The question here is which of 11 crystals of space group I-4m2 has a Debye temperature of 791.87 K, within 20.00 K. We calculate the Debye temperature one candidate at a time with GFN1-xTB in tblite.

The table below lists the mean nearest-neighbour distance for each candidate, taken from earlier calculations.

```
candidate   mean nearest-neighbour distance (Å)
AlGa4SbAs4                                 2.49
In3As2P                                    2.61
Si4Ge5Sn                                   2.48
Al3AsP2                                    2.39
TiSi4C5                                    1.92
Ga2InAs3                                   2.49
Si4SnC5                                    1.94
Si2Ge3Sn                                   2.48
Ga3AsP2                                    2.45
In3AsP2                                    2.59
Si4GeSn                                    2.45
```

To choose the next candidate, we lean on earlier results for crystals of space group I-4m2, which show that those with a larger mean nearest-neighbour distance mostly have a lower Debye temperature. We begin with AlGa4SbAs4. The calculation gives 264.05 K. With the value below the target, TiSi4C5 is tried next for its smaller mean nearest-neighbour distance of 1.92 Å. The result is 791.59 K. That settles it: this is the crystal we were looking for, found after two runs.